Search among films that contain niobium for a target density of states near the Fermi level

Goal: among 12 films that contain niobium, a crystal with a density of states near the Fermi level of 0.785 states/eV per atom (within 0.040 states/eV per atom). Each candidate was run singly with PBEsol in VASP.

Earlier calculations had given the mean nearest-neighbour distance for every candidate. These values are listed below.

| candidate | crystal structure | film | mean nearest-neighbour distance (Å) |
|---|---|---|---|
| HfNb2CN2(001) | Immm | 18.8 Å | 2.17 |
| TaNbN(100) | P4/nmm | 4.7 Å | 2.06 |
| NbSi3C4(11-20) | R3m | 7.8 Å | 1.86 |
| TiNb(110) | I4_1/amd | 4.6 Å | 2.59 |
| TiNbAlC(11-20) | P-3m1 | 4.6 Å | 2.23 |
| NbW2Mo2(010) | Fmmm | 6.7 Å | 2.69 |
| ZrNbC2(11-20) | R-3m | 6.4 Å | 2.11 |
| NbN(10-10) | NiAs type | 10.1 Å | 2.17 |
| TaNbCN(11-20) | R3m | 7.8 Å | 2.09 |
| NbC(001) | rock salt | 11.1 Å | 2.17 |
| Ta2Nb7(111) | – | 8 Å, Ta at the surface | 2.68 |
| HfNbCN(11-20) | P3m1 | 9.3 Å | 2.14 |

The next candidate was chosen using earlier results for films that contain niobium, in which a larger mean nearest-neighbour distance mostly came with a higher density of states near the Fermi level.

The search began with TaNbCN(11-20). Result: 0.420 states/eV per atom. Too low, so a crystal with a larger mean nearest-neighbour distance was taken next: TiNbAlC(11-20) (mean nearest-neighbour distance 2.23 Å). It gave 0.748 states/eV per atom. That matched the target of 0.785 states/eV per atom within the tolerance, and the search among crystals stopped here.